### Screening crystals of space group Cmc2_1 that contain phosphorus by lattice parameter c

We search 11 crystals of space group Cmc2_1 that contain phosphorus for a lattice parameter c of 7.047 Å, within 0.080 Å, calculating one candidate at a time with GFN1-xTB in tblite. We already know the mean atomic mass of every candidate, so we list it here:

```
candidate  mean atomic mass (u)
AlGa2P3                    43.2
In3AsP2                    80.2
Al2GaP3                    36.1
Ga2InP3                    57.9
In3As2P                    87.5
B3AsP2                     28.2
Al3AsP2                    36.3
Al3As2P                    43.6
Al2InP3                    43.6
B3PN2                      15.2
B3P2N                      18.1
```

Among crystals of space group Cmc2_1 that contain phosphorus, a higher mean atomic mass mostly goes with a larger lattice parameter c, judging by earlier results. That guides our choice here.

Our first calculation, for Al2GaP3, gives a lattice parameter c of 6.475 Å. That is too low, so we pick a crystal with a higher mean atomic mass: Ga2InP3, at 57.9 u, which gives 6.651 Å. Since we're below the target, we try In3AsP2, with its higher mean atomic mass of 80.2 u. It gives 7.001 Å. That is the one we want, so we stop the search after three runs.